### Finding the pressure that gives AlB2N3 (Cm) a set lattice parameter b

Task: find the pressure at which the lattice parameter b of AlB2N3 (Cm) reaches 7.833 Å within 0.002 Å, using LDA calculations in CP2K. The calculations can be run at 0, 3, 6 and 12 GPa and at no other setting.

First, at 0 GPa, the result is 7.865 Å.

Because pressure usually shortens the lattice parameters, a value that is too high calls for 3 GPa. Result: 7.848 Å.

The last two runs, joined by a straight line, point to about 5.6 GPa. At 6 GPa, the closest available, the result is 7.834 Å.

This is within the tolerance of the target, so the search ends.